**The density of WMo3Te8 (Imm2) as a function of strain along [100] under uniaxial stress**

Our task is to find the strain along [100] under uniaxial stress that brings the density of WMo3Te8 (Imm2) to 8.04 g/cm³, within 0.01 g/cm³. Each trial is a calculation with r2SCAN+rVV10, run in VASP. The choice is restricted. Runs are possible at -2.4, -1.6, -0.8 and 0 %, and not at values in between.

The search begins at 0 %, and this run gives 8.01 g/cm³.

Here the result is too low. Since stretching a crystal usually lowers its density, we can tell where to look rather than guess. The next run uses -0.8 %, and it yields 8.04 g/cm³. This is within the tolerance of the target, so the search ends after two runs.